# Mo4Se5S3 (P3m1): the biaxial strain in the (0001) plane required for a given mean nearest-neighbour distance

The question was at which biaxial strain in the (0001) plane the mean nearest-neighbour distance of Mo4Se5S3 (P3m1) reaches 2.4758 Å, within 0.0010 Å. It was answered by calculations with MACE-MPA-0+D3(BJ) in MACE 0.3.16. Only -1.6, -0.8, 0, +0.8 and +1.6 % are available as settings for these runs.

A value of 2.4715 Å was obtained from the first run, at 0 %. It is known that stretching a crystal usually moves its atoms apart. With the current value too low, the search was therefore moved to +0.8 %, where 2.4764 Å was found. With this result the target of 2.4758 Å is reached within the tolerance, and the search was ended after two runs. From interpolation between the runs, about +0.702 % would be needed for exactly 2.4758 Å.